The goal is a shear modulus of 61 GPa, within 1 GPa. There are 13 crystals that contain arsenic to choose from, and each is calculated with PET-MAD-S 1.6 in UPET only when needed.

Earlier calculations give the volume per atom of each candidate, listed in the table below.

| candidate | structure | volume per atom (Å³) |
|---|---|---|
| Al3As2P | Imm2 | 22.10 |
| TaAs | P-62m | 20.06 |
| Zn3As2P4 | P-43m | 19.88 |
| Cu2AuAsTe4 | P-42m | 28.19 |
| Zr5As4 | P6_3/mcm | 18.98 |
| AlIn4Sb2As3 | Cm | 29.63 |
| Al2In2BAs5 | R3m | 23.16 |
| Al2BAs3 | P3m1 | 19.86 |
| Al2AsP | P2_1/m | 22.45 |
| Al2In2Sb2AsP | Pmm2 | 27.96 |
| Ca12As3PN4 | Pm | 21.18 |
| Al8As5P3 | Cm | 22.00 |
| Al10Sb5As4P | P1 | 25.79 |

Among crystals that contain arsenic, earlier results show that a larger volume per atom mostly goes with a lower shear modulus. We use this to choose the next candidate. The search begins with Al3As2P, whose shear modulus is 42 GPa. The result is too low, so the search moves to a smaller volume per atom. For Zr5As4, with 18.98 Å³, the value is 61 GPa. The search among the candidates therefore ends with this crystal, whose result lies within the tolerance.